Which of these 10 crystals that contain silver has an effective electron mass of 0.64 mₑ, within 0.04 mₑ? We calculate the effective electron mass with PBEsol in VASP, one candidate at a time.

For each candidate, the band gap is known from previous calculations. We list these values first.

```
candidate            band gap (eV)
LiNbAg2S4 (P-42m)            1.478
AgAu3Hg4Te4I4 (Pm)           0.434
Li3AgSe2 (R-3m)              1.358
Al3AgAs2Se2 (P-4m2)          1.001
K4Ag2BiAs (Amm2)             0.992
ScGaAg2S4 (I-42m)            1.332
LiMg2Ag3C4O12 (P1)           1.712
AgCl (wurtzite)              1.044
Cu2AgBr3 (Cmcm)              0.840
NbAg3Se4 (P-43m)             1.389
```

We can use what is known about crystals that contain silver. In earlier results, those with a larger band gap mostly had a larger effective electron mass, and we choose the next candidate accordingly.

For K4Ag2BiAs, our first candidate, the calculation gives 0.23 mₑ. We fell short, so next comes Li3AgSe2, whose band gap of 1.358 eV is larger. Its result is 0.43 mₑ. Too low. We therefore choose LiNbAg2S4, with a larger band gap of 1.478 eV, and obtain 1.25 mₑ. Drawing a straight line through the two latest results, we expect the target at a band gap of about 1.389 eV. We take NbAg3Se4, at 1.389 eV, and obtain 1.17 mₑ. After four runs, the search ends without a match. The results so far, together with the rule that guided the search, place the wanted crystal at a band gap between 1.358 eV and 1.389 eV, but none of the untried candidates falls in that range. The closest result was that of Li3AgSe2, at 0.43 mₑ.